Let us ask at what pressure the lattice parameter a of AlBN2 (P3m1) equals 2.8643 Å, allowing a tolerance of 0.0020 Å. The answer comes from calculations with PET-OMat-S, made in UPET. Calculations are available only at the following settings: 0, 2, 4 and 8 GPa.

The first run, at 0 GPa, gives 2.8719 Å. It helps here to recall that pressure usually shortens the lattice parameters. The value obtained so far is too high, so the next run uses 2 GPa, on the side this indicates, and yields 2.8630 Å. The target of 2.8643 Å is thus met within the tolerance, and the search ends.